The question here is which biaxial strain in the (001) plane brings the density of Zn3CdTe2S2 (P-4m2) to 4.96 g/cm³, within 0.01 g/cm³. We answer it with PBE calculations in VASP 6.6.1. The possible settings are -1.6, -0.8, 0, +0.8 and +1.6 %. Runs at other values are not an option.

At -1.6 %, the first calculation comes out at 5.09 g/cm³. The value so far is too high. Since stretching a crystal usually lowers its density, the next setting to try is 0 %, which gives 5.02 g/cm³.

Drawing a straight line through the last two results puts the target near +1.37 %. We take +1.6 %, the closest setting on offer, and get 4.96 g/cm³. That is within the tolerance, so the search ends here after three runs.

The table below lists every run described above, in the order in which they were made.

```
strain (%)  density (g/cm³)
-1.6                   5.09
0                      5.02
1.6                    4.96
```